# Required thickness of a film with (10-10) faces for a given mean nearest-neighbour distance of NiAs (NiAs type)

This memo records a search for the thickness of a film with (10-10) faces at which NiAs (NiAs type) reaches a mean nearest-neighbour distance of 2.376 Å, give or take 0.002 Å. All runs use PBEsol in VASP. Only the following settings can be run: 6.2, 9.4, 12.5 and 15.6 Å.

Starting point: 15.6 Å, with a result of 2.383 Å.

The first run was at the end of the setting range, and its value was too high. With only one direction left, I moved to 9.4 Å, which gave 2.362 Å.

Since the target falls between the values at 9.4 Å and 15.6 Å, I chose 12.5 Å, which lies between them, and got 2.375 Å.

That is within tolerance, so I stopped there.